### Tuning the volume per atom of Al4NiRhMo2 (R-3m) through the pressure

For Al4NiRhMo2 (R-3m), where does the volume per atom hit 13.272 Å³, to within 0.040 Å³, as we vary the pressure? We find out with PBE in GPAW. We're limited here, because the only settings available for a run are 0, 4, 8 and 12 GPa.

We start at 8 GPa, which gives 13.552 Å³.

The value so far is too high, and since pressure lowers the volume per atom, the next setting to try is 12 GPa, which gives 13.290 Å³. This lands close enough to 13.272 Å³, so we are done after two runs.